This section searches 13 crystals that contain caesium for a band gap of 4.8 eV, with a tolerance of 0.2 eV. The band gap is calculated for each candidate in turn, with SCAN in VASP. Earlier calculations provide the formation energy for all candidates, shown in the table.

```
candidate                   formation energy (eV/atom)
CsHgBr3 (cubic perovskite)                       -1.24
CsLuCdSe3 (Cmcm)                                 -1.50
CsFeMo2O8 (P-3m1)                                -2.14
CsLi2Sb (Heusler)                                -0.40
CsCaBr3 (cubic perovskite)                       -2.36
Cs3RbF4 (Im-3m)                                  -2.81
CsVMo2O8 (P-3m1)                                 -2.37
Cs3RbCl4 (Im-3m)                                 -2.23
Cs3Sr (Cu3Au type)                                0.14
Cs2Pb2I5Br (I4/mmm)                              -1.32
CsCdBr3 (cubic perovskite)                       -1.56
Cs3RbBr4 (Im-3m)                                 -2.09
Cs3RbI4 (Im-3m)                                  -1.86
```

Earlier results for crystals that contain caesium show that those with a higher formation energy mostly have a smaller band gap. This guides the choice of the next candidate. Starting with CsLuCdSe3, the band gap comes out at 2.6 eV. To bring the value up, a crystal with a lower formation energy is chosen: Cs3RbCl4, at -2.23 eV/atom. It gives 5.7 eV. By a linear estimate from the last two results, the target lies near a formation energy of -2.02 eV/atom. The closest remaining candidate is Cs3RbBr4 (-2.09 eV/atom), which gives 4.9 eV. This crystal is the one that was looked for, so the search ends after three runs.